We asked at which biaxial strain in the (001) plane the mean nearest-neighbour distance of Mg3ZnO4 (C2/m) reaches 2.0634 Å, to within 0.0040 Å, and answered this with PET-OMAD-S+D3(BJ) calculations in UPET 0.3.1. Runs could be performed only at -3.6, -2.4, -1.2 and 0 %.

A first run at 0 % gives 2.0890 Å. At this point the value is too high. It is known that stretching a crystal usually moves its atoms apart. Following this, we chose -2.4 %, which gives 2.0510 Å. Fitting a straight line to the last two points gives an estimate of about -1.6 %. The next run is at the nearest available setting, -1.2 %, and gives 2.0721 Å. Settings -2.4 % and -1.2 % are adjacent, and their results enclose the target of 2.0634 Å. Neither is close enough, however. The best available choice is -1.2 %, which gives 2.0721 Å. Drawing a straight line between the two results, one would expect the target near -1.7 %.